# Selecting from crystals of space group C2/m by transverse speed of sound

We search 13 crystals of space group C2/m for one with a transverse speed of sound of 1.384 km/s to within 0.070 km/s, running SevenNet-0 calculations in SevenNet one candidate at a time. For each candidate, the volume per atom is known from earlier calculations and appears below.

```
candidate	volume per atom (Å³)
Mg5Sn2O7	12.9
LaGa2Ag3O6	14.6
HfRuSn2O6	13.1
Co2NiPt3	13.6
Hf2TaWC4	11.6
CoW7	15.6
TaZn2N3	10.5
Ga2In2SiO8	12.5
YSc6InN8	12.1
TaCd2N3	13.0
ZrHfGe2O8	11.7
Co2CuRu	12.0
HfTi2WC4	10.8
```

In earlier results for crystals of space group C2/m, volume per atom and transverse speed of sound mostly move in opposite directions: a larger volume per atom tends to mean a lower transverse speed of sound. We start with Co2NiPt3, whose transverse speed of sound comes out as 2.141 km/s. We need to come down, so we try a larger volume per atom: LaGa2Ag3O6 at 14.6 Å³, which gives 2.243 km/s. With LaGa2Ag3O6, the result went the wrong way, so the volume per atom clearly is not the whole story. We keep searching. With the result above the target, the next choice is CoW7, which has a larger volume per atom of 15.6 Å³. Its result is 1.372 km/s. This is close enough, so the search ends with this crystal after three runs.